Required pressure for a target lattice parameter c in GaGe2SbTe5 (P3m1)

Task: find the pressure at which the lattice parameter c of GaGe2SbTe5 (P3m1) reaches 16.01 Å, within 0.02 Å. Calculations use LDA in SIESTA. Results can be obtained only for 0, 1, 2, 3 and 4 GPa.

Run 1 at 0 GPa gives 16.41 Å. It is known that pressure usually shortens the lattice parameters. The value is too high, so 2 GPa is the next setting. It gives 16.18 Å.

Still short of the target. We continue in the same direction to 4 GPa and get 16.02 Å. The target was 16.01 Å. This result is within the tolerance, so the search stops.